Target maximum zone-centre phonon frequency without LO shift in crystals that contain scandium

Goal: find one of 14 crystals that contain scandium with a maximum zone-centre phonon frequency without LO shift of 757.13 cm⁻¹, within 20.00 cm⁻¹. Candidates are calculated one by one with PBEsol in VASP. Earlier calculations provide the volume per atom for all candidates, as listed here.

| candidate | structure | volume per atom (Å³) |
|---|---|---|
| Sc2H2C | I-4m2 | 16.732 |
| ScNbO4 | P-4m2 | 10.422 |
| ScGaCu2O4 | P-3m1 | 11.791 |
| LaSc3N4 | P-43m | 15.796 |
| ScPt2Sn | Heusler | 17.430 |
| ScAl2GaN4 | R-3m | 9.313 |
| YScIn2N4 | Cm | 12.678 |
| LiScO2 | P4_12_12 | 12.791 |
| LaScO3 | P3m1 | 13.553 |
| YSc2Al3N6 | C2/m | 10.454 |
| ScZnInO4 | R3m | 12.602 |
| YScP2 | P4/mmm | 20.169 |
| Sc2AlN3 | R3 | 12.199 |
| YScBN3 | Imm2 | 11.596 |

Among crystals that contain scandium, a larger volume per atom mostly goes with a lower maximum zone-centre phonon frequency without LO shift. Earlier results show this, and the search uses it. We start with LaSc3N4. It gives 582.31 cm⁻¹. This is too low. So a crystal with a smaller volume per atom is next: LaScO3, with 13.553 Å³. It gives 575.70 cm⁻¹. Against the rule of thumb, LaScO3 moved away from the target. Other factors than volume per atom matter too. We go on. Since the value was below the target, the search moved to a smaller volume per atom with YScBN3, at 11.596 Å³, which gave 675.72 cm⁻¹. Linear estimate: a volume per atom of about 10.003 Å³. Nearest remaining candidate: ScNbO4 (10.422 Å³). Result: 658.75 cm⁻¹. The result for ScNbO4 does not follow the rule of thumb. So volume per atom does not explain everything. The search continues. To raise the value, the next choice has a smaller volume per atom: ScAl2GaN4, with 9.313 Å³, giving 756.71 cm⁻¹. This is the one that was looked for. The search stops after five runs.